We look for the pressure that brings the mean nearest-neighbour distance of Si3Ge2SnC2 (Amm2) to 2.0469 Å (tolerance 0.0020 Å), calculating with PET-OMAD-S in UPET. Calculations can be done at 0, 1.5, 3 and 6 GPa and at no other setting.

The search begins at 0 GPa, with a result of 2.0799 Å. We are too high at the moment. Since pressure usually brings the atoms closer together, 3 GPa is the sensible next step. It comes out at 2.0627 Å. The last two runs, joined by a straight line, point to about 5.8 GPa. So the next run is at 6 GPa, the nearest setting available, and it gives 2.0476 Å. That is within the tolerance, so the search stops here.